### Search over biaxial strain in the (001) plane for the target strain normal to the plane of SrNbO3 (cubic perovskite)

This search looks for the biaxial strain in the (001) plane at which the strain normal to the plane of SrNbO3 (cubic perovskite) comes to 1.501 %, within 0.100 %, using PBEsol in CP2K. The search is limited to the settings -2.4, -1.2, +1.2 and +2.4 %.

The first run, at -1.2 %, gives 0.720 %. The current result is too low, and a crystal that is stretched in a plane usually gets thinner across it. The next run therefore uses -2.4 % and yields 1.446 %. That is within the tolerance, which ends the search after two runs.